**Choosing the shear strain between [110] and [001] at which SiC (zinc blende) attains a required minimum direct gap**

For SiC (zinc blende), which shear strain between [110] and [001] gives a minimum direct gap of 4.50 eV, within 0.01 eV? We answer this with calculations in ABINIT 10.8.3, using LDA. A run may be requested at 0, +0.75, +1.5 and +2.25 %, but not at any other setting.

We begin at 0 %, which gives 4.55 eV. With the first setting already at the limit of the range and its result too high, every remaining candidate lies on one side. Next in line is +1.5 %, with a result of 4.45 eV.

Drawing a straight line through the last two results, we expect the target at about +0.75 %. The nearest setting we can use is +0.75 %. It gives 4.50 eV. Since this is close enough to 4.50 eV, the search ends at this point.